## Matching a wanted change in volume per atom among point defects in crystals that contain cadmium

One by one, 15 point defects in crystals that contain cadmium can be calculated with PBEsol in the unnamed code. The question is which of them has a change in volume per atom of -2.654 %, within 0.200 %. Earlier calculations supply one number per candidate, the distance to the site's neighbours:

| candidate | crystal structure | defect | mean distance to neighbours (Å) |
|---|---|---|---|
| Ga4CdBi4S | Cm | Hg-doped, cell of 30 atoms | 2.815 |
| CdSbS2Br | C2/m | 25% Si | 2.499 |
| Zn3Cd2Te2S3 | R3m | Cl-doped, cell of 40 atoms | 2.660 |
| Cd3Hg2S5 | R3m | 20% Bi | 2.895 |
| CdHgS2 | Pna2_1 | Cu-doped, cell of 32 atoms | 2.280 |
| Cd4Hg2SeS5 | Cm | Te-doped, cell of 36 atoms | 2.758 |
| In2CdO4 | spinel | 25% Mg | 2.118 |
| CdS | wurtzite | Ga-doped, cell of 36 atoms | 2.376 |
| Zn3CdSe2S2 | Cm | Cu-doped, +2.4% biaxial strain in the (11-20) plane, cell of 32 atoms | 2.400 |
| CdHg4Te5 | I-4m2 | Bi-doped, cell of 30 atoms | 3.030 |
| Cd3Se2S | Cm | Cl-doped, cell of 36 atoms | 2.788 |
| Cd2AsBr | P3m1 | Sb-doped, cell of 36 atoms | 2.618 |
| CdPb4Te5 | I4/m | Sb-doped, cell of 40 atoms | 3.068 |
| CdSiP2 | I-42d | Pb-doped, cell of 40 atoms | 2.780 |
| In4CdP4S | R3m | Ge-doped, cell of 40 atoms | 2.422 |

The search is guided by earlier results for point defects in crystals that contain cadmium, in which a larger distance to the site's neighbours usually came with a larger change in volume per atom. For Te-doped Cd4Hg2SeS5, the first candidate, the result is 1.804 %. The result lies above the target. We move to a crystal with a smaller distance to the site's neighbours, Ga-doped CdS (2.376 Å), and get -0.283 %. The result is too high. Aiming lower, we pick a candidate with a smaller distance to the site's neighbours, namely In2CdO4 with 25% Mg with 2.118 Å, and obtain -3.612 %. A straight-line estimate from the last two runs calls for a distance to the site's neighbours of around 2.192 Å. Next comes Cu-doped CdHgS2, the nearest remaining candidate at 2.280 Å, which gives -2.638 %. That matches the target of -2.654 % within the tolerance, so the search ends with this crystal.